This page tracks a search through 10 crystals of two elements for a minimum direct gap of 9.24 eV within 0.20 eV, with each candidate calculated separately in VASP at the revTPSS level.

For guidance, the table below gives the known mean atomic mass of each candidate.

\begin{tabular}{lr}
\hline
candidate & mean atomic mass (u) \\
\hline
ZnO (wurtzite) & 40.69 \\
SiO2 (R32) & 20.03 \\
IrSb3 (Im-3) & 139.38 \\
CdSe (zinc blende) & 95.69 \\
CdTe (zinc blende) & 120.00 \\
BeSe (P4\_2/mnm) & 43.99 \\
CdS (zinc blende) & 72.23 \\
TiO2 (I4\_1/amd) & 26.62 \\
BN (zinc blende) & 12.41 \\
CdF2 (fluorite) & 50.14 \\
\hline
\end{tabular}

For crystals of two elements, earlier results suggest that the mean atomic mass and the minimum direct gap mostly move in opposite directions, so those with a higher mean atomic mass tend to have a smaller minimum direct gap. This guides the choice.

A first calculation for IrSb3 gives a minimum direct gap of 0.23 eV.

Below target. The next choice is BN, with a lower mean atomic mass of 12.41 u. Its result is 9.20 eV.

Since the result agrees with the target value, 9.24 eV, within the tolerance, this is the crystal we wanted.